### Crystals that contain silicon screened for a target Debye temperature

A crystal with a Debye temperature of 601.64 K (tolerance 20.00 K) is sought among 8 crystals that contain silicon. Each candidate is calculated in turn, using r2SCAN+D3(BJ) in VASP. The mean atomic mass, already known, is listed for each candidate:

```
candidate             mean atomic mass (u)
Mg2Si (antifluorite)                 25.56
Sr2Si (antifluorite)                 67.78
Si4GeSnC2 (I-4)                      40.96
Ca2Si (antifluorite)                 36.08
Ba2Si (antifluorite)                100.92
Si2GeC (I-42d)                       35.20
Si2SnC (I-42d)                       46.72
SiC (zinc blende)                    20.05
```

Earlier results for crystals that contain silicon show that those with a higher mean atomic mass mostly have a lower Debye temperature. This trend, which holds for crystals that contain silicon, was used to guide the choice.

The search begins with Sr2Si, which gives 254.26 K. Below target, hence a candidate with a lower mean atomic mass: Si4GeSnC2 (mean atomic mass 40.96 u) gives 606.80 K. The crystal sought is therefore this one. No further candidates were examined.